Target transverse speed of sound among crystals that contain strontium

The search covers 12 crystals that contain strontium and looks for a transverse speed of sound of 3.137 km/s within 0.100 km/s. Each candidate is calculated in turn with PBE in GPAW.

The mean atomic mass is available for all candidates beforehand:

```
candidate          structure  mean atomic mass (u)
SrGeO3      cubic perovskite                    42
SrZrO3      cubic perovskite                    45
SrTi2PbO6              Fm-3m                    49
SrCdPCl                 Pmm2                    67
Sr7Ca                  Fm-3m                    82
BaSrCd4As4              C2/m                    97
SrPb3Te4               Pm-3m                   152
SrCl2               fluorite                    53
K5SrCaP3               I-4m2                    42
Sr2HfGeO6              Fm-3m                    52
Sr2ZrTiO6              Fm-3m                    41
SrSe               rock salt                    83
```

Among crystals that contain strontium, earlier results show that a higher mean atomic mass mostly goes with a lower transverse speed of sound. This guides the choice of candidates. Starting with Sr2HfGeO6, the result is 3.877 km/s. Too high. A candidate with a higher mean atomic mass is next, SrCdPCl (67 u), which gives 1.556 km/s. From a straight line through the last two runs, the target lies near a mean atomic mass of 57 u. SrCl2 (53 u) is nearest among the rest and gives 2.094 km/s. After three runs, the search stops with no crystal found. The results and the guiding rule place the required mean atomic mass between 52 u and 53 u. None of the remaining candidates lies there, and the nearest value obtained is 3.877 km/s, for Sr2HfGeO6.